Finding the biaxial strain in the (001) plane that gives Ge3SnO8 (Pmmm) the band gap we want

So, for Ge3SnO8 (Pmmm): which biaxial strain in the (001) plane brings its band gap to 1.146 eV, to within 0.050 eV? We'll work it out with PBE, using Quantum ESPRESSO. The runs are limited to -3, -1.5, 0 and +1.5 %, with nothing in between.

First try: 0 %, which gives 0.767 eV. That's too low, and from one run we can't tell which way to go, so we try −3 %. It gives 1.507 eV.

From a straight line through the last two runs, the target should be around −1.5 %. We run at −1.5 %, the nearest available setting, and get 1.134 eV. That lands inside the tolerance around the target of 1.146 eV, so we stop.